The task is to find, among 12 crystals of space group I-4, one whose maximum zone-centre phonon frequency without LO shift is 458.45 cm⁻¹ within 30.00 cm⁻¹. Candidates are calculated one by one with MACE-MPA-0, using MACE. As a starting point, the bulk modulus of each candidate is taken from earlier calculations and shown in the table.

```
candidate,bulk modulus (GPa)
Si4SnC5,189
Be2SiSnP4,77
BeCd4Se5,45
BPO4,56
Ga4InN5,147
CaCu2SnSe4,46
CaCu2GeSe4,48
Be2GeSnSb4,59
Mg2SiSnN4,140
Na2GaInS4,33
CaCu2PbSe4,42
ScTaSi2O8,213
```

Previous results for crystals of space group I-4 indicate that a higher bulk modulus mostly comes with a higher maximum zone-centre phonon frequency without LO shift. Candidates are chosen with this in mind.

The search starts with Mg2SiSnN4. Its maximum zone-centre phonon frequency without LO shift is 699.71 cm⁻¹. The result lies above the target. The next candidate therefore has a lower bulk modulus, namely Be2SiSnP4 at 77 GPa, and gives 546.62 cm⁻¹. According to a straight line through the two most recent results, the target corresponds to a bulk modulus of about 41 GPa. Of the crystals not yet calculated, CaCu2PbSe4, with 42 GPa, lies nearest, and it gives 198.43 cm⁻¹. Drawing a straight line through the last two points, one expects the target at a bulk modulus of roughly 68 GPa. The nearest remaining crystal is Be2GeSnSb4, with 59 GPa, which yields 465.53 cm⁻¹. The crystal sought is therefore this one, found within the tolerance of the target after four runs.